This search goes through 10 crystals of space group P4/mmm looking for a bulk modulus of 51.07 GPa (tolerance 5.00 GPa). Each candidate is calculated on its own, using PET-OMat-S in UPET.

Each candidate's mean nearest-neighbour distance is known from previous calculations and listed below.

| candidate | mean nearest-neighbour distance (Å) |
|---|---|
| Cd2TeS | 2.910 |
| YCd4BiO4 | 2.358 |
| In4CuAu | 2.799 |
| LaGa5Fe | 2.687 |
| Lu2Ga8Cu | 2.761 |
| AlNiCu2 | 2.522 |
| ZnRu2Sn | 2.694 |
| Fe3Co4Pt | 2.450 |
| Al2CoRu | 2.531 |
| Al3CoCu2 | 2.528 |

Earlier work on crystals of space group P4/mmm suggests a rule of thumb: where the mean nearest-neighbour distance is larger, the bulk modulus is mostly lower. We follow it here.

First candidate: ZnRu2Sn, with a bulk modulus of 173.13 GPa. Since the value exceeds the target, the next candidate is Cd2TeS, whose mean nearest-neighbour distance is larger at 2.910 Å. Its result is 53.32 GPa. So this crystal is the one the search was after. Done after two runs.